At what share of Cl replaced by Br does Rb2TeCl6 (Fm-3m) get a mean nearest-neighbour distance of 2.8293 Å, within 0.0100 Å? Calculations with LDA in the unnamed plane-wave code answer that. Runs were only possible at 0, 16.7, 50, 83.3 and 100 %, so the answer is limited to those points.

At 50 %, the first calculation comes out at 2.8086 Å.

The result falls short, but one point can't tell which way to move. At 83.3 %, the second run gives 2.8614 Å.

No setting hits the target. The target of 2.8293 Å lies between the results for 50 % and 83.3 %, two neighbouring settings, but neither is within tolerance. The closest is 50 % at 2.8086 Å, and a straight line between the two results reaches the target at about 63 %.